# Search over pressure for a chosen band gap of SiGe2SnO8 (Imm2)

The band gap of SiGe2SnO8 (Imm2) was to be brought to 2.003 eV, within 0.030 eV, by choosing the pressure. Each run used vdW-DF-C09 in SIESTA. The crystal structures had been relaxed with r2SCAN before these calculations. Runs were possible only at 0, 4, 8 and 12 GPa.

Run 1 was made at 0 GPa and gave 1.655 eV. Run 1, at the end of the range, fell short of the target. The search therefore continued on the one remaining side with 8 GPa, which gave 2.011 eV. This was within the tolerance, and the search for 2.003 eV ended after two runs. By interpolation, the exact target of 2.003 eV lay at about 7.82 GPa.